# Finding the right biaxial strain in the (100) plane for a chosen volume per atom in Y2PCl3 (P4/mmm)

Calculations with PET-MAD-S 1.6, run in UPET, are used here to find the biaxial strain in the (100) plane that brings the volume per atom of Y2PCl3 (P4/mmm) to 25.74 Å³ within 0.10 Å³. Runs are possible at -4.5, -3, -1.5 and 0 %, and at no other settings.

A first calculation is made at -1.5 %. It returns 26.41 Å³. The result so far is too high, and physics points the way: stretching a crystal usually gives it more volume. Moving accordingly to -4.5 % gives 24.94 Å³. Drawing a straight line through the last two results points to roughly -2.9 %. The closest setting on offer, -3 %, yields 25.67 Å³. With that, the target of 25.74 Å³ is met within the tolerance after three runs.

All the runs mentioned so far appear in the table below, listed in the order in which they were made.

```
strain (%)  volume per atom (Å³)
-1.5                       26.41
-4.5                       24.94
-3                         25.67
```